This record follows a search for the biaxial strain in the (0001) plane that brings the in-plane stress of Al4TeSe2S (P3m1) to -1.283 GPa, within 0.200 GPa. All runs used PBE+D3(BJ) in VASP. Results can be looked up for the settings -1.5, -0.75, +0.75 and +1.5 %, but not for any intermediate setting.

At +1.5 %, the first run gives 1.536 GPa. Given that the value is too high and that more stretching needs more tensile stress, the appropriate next setting is -0.75 %. It yields -0.847 GPa. A straight line through the last two runs reaches the target at about -1.16 %. The nearest setting available is -1.5 %, which gives -1.742 GPa. For the settings available, -1.283 GPa cannot be hit. It lies between the results of the neighbouring settings -1.5 % and -0.75 %, and neither is within the tolerance. The nearest result is -0.847 GPa, from -0.75 %. Drawing a straight line between the two gives about -1.12 % for the target.